This entry looks for a formation energy of −1.8531 eV/atom, to within 0.0700 eV/atom, among 16 crystals of space group P2_1/c, calculating one candidate at a time with PBEsol in GPAW.

The table below collects the volume per atom of each candidate, known from previous calculations.

| candidate | volume per atom (Å³) |
|---|---|
| WTeO6 | 12.333 |
| OsSbSe | 19.710 |
| Sn2Sb2O7 | 18.766 |
| TaSN | 13.281 |
| SrGa2As2 | 23.754 |
| Ti2SiGe | 15.085 |
| IrRuSe4 | 17.582 |
| MnIrS4 | 13.827 |
| CoCuTe4 | 21.331 |
| Sn2SeS | 24.643 |
| PdSeS | 19.696 |
| BiSbO4 | 14.668 |
| HfSnO4 | 12.361 |
| Al9Pt2 | 16.362 |
| CaMgO4 | 11.056 |
| CoNiF4 | 11.155 |

Previous data on crystals of space group P2_1/c link a larger volume per atom to a higher formation energy in most cases, and that steers which candidate comes next.

1. First candidate: MnIrS4, with a formation energy of −0.6639 eV/atom.
2. Above target, so the next pick is CaMgO4, whose volume per atom, 11.056 Å³, is smaller. Result: −1.8561 eV/atom.

This is the crystal we were looking for, so the search stops here.